Using PBEsol in the unnamed plane-wave code, I look for the biaxial strain in the (001) plane at which CsPH2O4 (P2_1) reaches a volume per atom of 14.40 Å³, within 0.02 Å³. Runs are available at -2.4, -1.6, -0.8 and 0 % and at no other settings.

I start at 0 % and obtain 14.54 Å³.

The value so far is too high. Since stretching a crystal usually gives it more volume, I moved to -0.8 %, which gives 14.41 Å³. It matches the target of 14.40 Å³ within the tolerance. Search complete.